### Which of the films that contain iron has the wanted density of states near the Fermi level

We are looking for a crystal among 12 films that contain iron whose density of states near the Fermi level is 0.64 states/eV per atom, give or take 0.02 states/eV per atom. Each candidate is calculated separately with PBEsol in Quantum ESPRESSO.

The table below lists the mean nearest-neighbour distance of each candidate, taken from earlier calculations.

| candidate | crystal structure | film | mean nearest-neighbour distance (Å) |
|---|---|---|---|
| TlFeNiS2(100) | I-4m2 | 5.5 Å | 2.28 |
| FeCo3(111) | Cu3Au type | 8.0 Å | 2.42 |
| FeNiB2(110) | Amm2 | 4.1 Å | 1.88 |
| AlFeCo2(110) | – | 8 Å, Fe at the surface | 2.40 |
| TiFeRu2(110) | – | 9 Å, Fe at the surface | 2.51 |
| FeB(001) | Pnma | 4.0 Å | 1.86 |
| Fe2Ni2Ru(110) | – | 8 Å, Ru at the surface | 2.36 |
| Fe2CoPt(110) | Pmmm | 4.2 Å | 2.39 |
| FeCo2WP2(100) | Pmn2_1 | 5.4 Å | 2.22 |
| Fe2Co5(100) | C2/m | 4.1 Å | 2.32 |
| FeCoNi(010) | Imm2 | 8.8 Å | 2.43 |
| Fe2Ni(0001) | CdI2 type | 4.8 Å | 2.32 |

We can use a trend from earlier results here. For films that contain iron, those with a larger mean nearest-neighbour distance mostly also have a higher density of states near the Fermi level.

1. Our first candidate, AlFeCo2(110), gives a density of states near the Fermi level of 0.88 states/eV per atom.
2. Too high. We pick FeCo2WP2(100), whose mean nearest-neighbour distance is smaller at 2.22 Å, and obtain 0.94 states/eV per atom.
3. The result for FeCo2WP2(100) breaks the rule of thumb, a reminder that the mean nearest-neighbour distance is not the only factor. The search continues. We are above the target. The next crystal, FeNiB2(110), has a smaller mean nearest-neighbour distance (1.88 Å) and gives 0.65 states/eV per atom.

We found it: FeNiB2(110) comes out at 0.65 states/eV per atom, within tolerance, after three runs.